# Pressure required for a target band gap in ZnSiN2 (P3m1)

Target: a band gap of 1.917 eV for ZnSiN2 (P3m1), within 0.010 eV. Parameter: pressure. Method: G0W0@PBE in VASP 6.6.1. The input structures were relaxed with PBE prior to this work. Only the settings 0, 1.5, 3, 4.5 and 6 GPa can be run.

At 0 GPa, the calculated value is 1.740 eV. Run 1 was made at an extreme setting. Its result falls short of the target, which leaves the settings on one side as the only candidates. 1.5 GPa follows and yields 1.802 eV. The linear estimate is 4.3 GPa. The next run is therefore at 4.5 GPa, and it gives 1.917 eV. This is within the tolerance, and the search ends.